We sought the shear strain between [001] and [100] at which the mean nearest-neighbour distance of NaLiCrO4 (Cmcm) reaches 1.8069 Å, within 0.0005 Å. The mean nearest-neighbour distance was calculated with optB88-vdW in SIESTA 5.4.2. Only 0, +2.25, +4.5 and +6.75 % are available as settings for the runs.

A first calculation at 0 % yields 1.8107 Å.

The first run, at one end of the range of settings, gave a value above the target. All remaining settings lay on one side of it. We therefore ran +2.25 % next, which gave 1.8072 Å.

This meets the target within the tolerance. The search required two runs.